The density of V4P2C (P-62m) is to be brought to 5.60 g/cm³, within 0.01 g/cm³, by a suitable choice of strain along [11-20] under uniaxial stress. The calculations use PBE in VASP. The choice is limited to -4.5, -3, -1.5 and 0 %, since these are the only settings at which runs can be made.

Starting at 0 %, the calculation gives 5.56 g/cm³.

It is known that stretching a crystal usually lowers its density. As the value obtained so far is too low, the search moves to −3 %, and the result there is 5.63 g/cm³.

A linear estimate from the last two results places the target near −1.7 %, so the next run is at −1.5 %, the closest setting. It gives 5.60 g/cm³.

This meets the target of 5.60 g/cm³ within the tolerance, and no further runs are needed.

All runs from the preceding steps appear in the table below, kept in the order in which they were made.

| strain (%) | density (g/cm³) |
|---|---|
| 0 | 5.56 |
| −3 | 5.63 |
| −1.5 | 5.60 |